# Tuning the lattice parameter c of AlGa2As2P (Pm): a search over share of Ga replaced by In

Runs with PET-MAD-S 1.6 in UPET are used to determine the share of Ga replaced by In at which AlGa2As2P (Pm) has a lattice parameter c of 10.10 Å, within 0.03 Å. The settings open to calculation are limited to 0, 25, 50, 75 and 100 %.

The initial calculation, at 25 %, returns 9.83 Å. The value is below the target. One run alone does not indicate the direction, so a second is made at 75 %, giving 10.09 Å. This meets the target within the tolerance, so the search is complete after two runs.